This section finds the biaxial strain in the (0001) plane giving WMoSe4 (P-6m2) a minimum direct gap of 1.20 eV, within 0.02 eV, using rev-vdW-DF2 calculations in Quantum ESPRESSO. Before the property calculations, each structure was relaxed with PBE+D3(BJ). No runs are provided outside the set 0, +1.5, +3 and +4.5 %.

Run 1: 0 %, result 1.34 eV. After the first run, at a boundary setting, the value exceeded the target. The search continues on the one remaining side with +1.5 %, which yields 1.19 eV. The result matches 1.20 eV within the tolerance. The search ends after two runs. Interpolating between the calculated points gives about +1.40 % for exactly 1.20 eV.